Sought here is a crystal among 14 crystals that contain oxygen with a minimum direct gap of 5.679 eV, within 0.200 eV. Values come from PBE+D3(BJ) in Quantum ESPRESSO, one candidate at a time. Relaxation of the structures had been done with PBEsol ahead of these runs. Listed below: the known mean atomic mass of all candidates.

```
candidate   structure  mean atomic mass (u)
SrCa3O4          R-3m                    34
Zn3CdO4            Pm                    47
SiGeSn2O8         I-4                    39
SiGe2SnO8          C2                    35
MgCdSn2O6          R3                    47
SnO2               P1                    50
MgZn2Be2O5         Cm                    25
Al3GaO6            R3                    25
MgZnO2           R-3m                    30
SiO2           C222_1                    20
SnO2           C222_1                    50
LaAlO3           R-3c                    43
RbAgO          P4/nmm                    70
SiO2         P4_12_12                    20
```

For crystals that contain oxygen, a higher mean atomic mass has mostly gone with a smaller minimum direct gap in earlier results. The choice is guided by that.

For MgZnO2, the first candidate, the minimum direct gap is 3.007 eV. Since the result falls short of the target, SiO2 (P4_12_12) follows, with a lower mean atomic mass of 20 u, and yields 5.625 eV. The search ends here, after two runs: this crystal meets the target, 5.679 eV.